It is to be determined at which pressure the lattice parameter c of HfWO5 (I4mm) reaches 8.22 Å, within 0.07 Å. This is answered by calculations with PBEsol in VASP 6.6.1. Runs are restricted to the settings 0, 4, 8 and 12 GPa.

A first calculation at 0 GPa yields 9.63 Å. The value obtained so far is too high. Since pressure usually shortens the lattice parameters, the next run is made with 8 GPa, which gives 9.14 Å.

The value moved toward the target without reaching it. The setting is therefore advanced further, to 12 GPa, where 8.26 Å is obtained. This is within the tolerance around the target of 8.22 Å, and the search is ended after three runs.